## Which of the crystals of three elements has the wanted mean nearest-neighbour distance

This search goes through 13 crystals of three elements to find one with a mean nearest-neighbour distance of 1.9635 Å within 0.0300 Å. Candidates are calculated one by one using optPBE-vdW in VASP 6.6.1.

The following table gives the known mean atomic mass for each candidate.

<table>
<tr><th>candidate</th><th>structure</th><th>mean atomic mass (u)</th></tr>
<tr><td>AlSiS</td><td>R-3m</td><td>29</td></tr>
<tr><td>NaAlTe2</td><td>I-42d</td><td>76</td></tr>
<tr><td>Nb5Se3S</td><td>Cm</td><td>82</td></tr>
<tr><td>BaCuGe3</td><td>I4mm</td><td>84</td></tr>
<tr><td>NbAlO4</td><td>P2_12_12</td><td>31</td></tr>
<tr><td>YCuO2</td><td>R-3m</td><td>46</td></tr>
<tr><td>InNi2Au</td><td>P4/mmm</td><td>107</td></tr>
<tr><td>Al5InP6</td><td>C222</td><td>36</td></tr>
<tr><td>SnPb3O6</td><td>R3</td><td>84</td></tr>
<tr><td>ScMn3S4</td><td>R-3m</td><td>42</td></tr>
<tr><td>Mg5CdTe6</td><td>P31m</td><td>83</td></tr>
<tr><td>Sn3SeS5</td><td>R3</td><td>66</td></tr>
<tr><td>Ti6AlNi</td><td>Pm-3</td><td>47</td></tr>
</table>

Earlier results for crystals of three elements show that those with a higher mean atomic mass mostly have a larger mean nearest-neighbour distance. We use this to guide the choice. Our first candidate, ScMn3S4, gives a mean nearest-neighbour distance of 2.5885 Å. That is too high, so we move to a crystal with a lower mean atomic mass: NbAlO4, at 31 u. It gives 1.9335 Å. This is the crystal we were looking for, so the search stops here.